**Finding the biaxial strain in the (001) plane that gives a target minimum direct gap for CaF2 (fluorite)**

For CaF2 (fluorite), I searched for the biaxial strain in the (001) plane that gives a minimum direct gap of 7.113 eV within 0.040 eV, using AM05 in SIESTA 5.4.2. There are no runs outside 0, +1.5, +3 and +4.5 %, so intermediate settings cannot be checked.

A first run at 0 % yields 7.644 eV. Too high at the extreme setting means the remaining settings are all on one side. The next run uses +3 % and returns 7.130 eV. That is close enough to 7.113 eV to be within the tolerance, so no further runs are needed.